# TiSi (Pnma): finding the strain along [010] under uniaxial stress that gives the wanted maximum zone-centre phonon frequency without LO shift

We calculate the maximum zone-centre phonon frequency without LO shift of TiSi (Pnma) with r2SCAN in the unnamed plane-wave code at several values of the strain along [010] under uniaxial stress, and stop when it reaches 473.82 cm⁻¹ within 2.00 cm⁻¹. We restrict the search to -1.5, 0, +1.5 and +3 %, since the setup allows runs at these settings only.

The first run, at 0 %, gives 464.11 cm⁻¹. Too low so far. To learn which way to go, we add a run at +1.5 %, which gives 452.59 cm⁻¹.

Drawing a straight line through the last two results, we expect the target at about −1.3 %. The closest setting we can use is −1.5 %, which gives 474.41 cm⁻¹. This lies within the tolerance, and the search closes after three runs.